In this example, the question is which of 13 crystals of three elements has a Debye temperature of 327.5 K, within 10.0 K. We calculate the Debye temperature for one candidate at a time, using SevenNet-l3i5 in SevenNet 0.13.0. Before we start, let's look at the volume per atom of each candidate, as found in earlier calculations.

```
candidate  structure  volume per atom (Å³)
B4P3N         P6_3mc                 10.29
ScGaN2          P3m1                 13.21
TiMoSi2       Pmn2_1                 14.56
WMoSi4          Cmmm                 13.62
SrHfCu10      P6/mmm                 14.83
ZnCuTe2         P3m1                 27.41
Ni8Si7Ge          R3                 11.70
NbVMo           I4mm                 15.69
Si5GeSn2          Pm                 24.22
BaCa4Si3      P4/mmm                 30.13
Ti2GeO6           C2                 18.44
BaPd4O8         R-3m                 16.18
Al2CoIr       P4/mmm                 12.52
```

Among crystals of three elements, those with a larger volume per atom have mostly shown a lower Debye temperature in earlier results. That rule guides the choice here.

First on the list is BaCa4Si3, which gives a Debye temperature of 286.4 K. This is too low, so a crystal with a smaller volume per atom is taken next: ZnCuTe2, with 27.41 Å³. It gives 141.3 K. The result for ZnCuTe2 moved away from the target, against the rule of thumb. So volume per atom is not all that counts, and the search continues. Because the result is too low, we choose Si5GeSn2, whose volume per atom of 24.22 Å³ is smaller. Its result is 326.6 K. Here we have found the crystal we wanted, after three runs.